Target shear modulus of Al6SbAs3P2 (Cm) reached through the share of Al replaced by In

The share of Al replaced by In at which the shear modulus of Al6SbAs3P2 (Cm) reaches 29.22 GPa, within 0.60 GPa, is sought by calculations with PBE in the unnamed code. Calculations are available for 16.7, 66.7, 83.3 and 100 % only.

At 16.7 %, the first run yields 36.05 GPa. The first run was made at the extreme setting and gave a value that is too high, so only settings on one side remain. The next run, at 83.3 %, gives 26.86 GPa. A linear estimate from the last two runs places the target at about 66 %, so the nearest available setting, 66.7 %, is used. It gives 29.18 GPa. This result lies within the tolerance, so no further runs are made.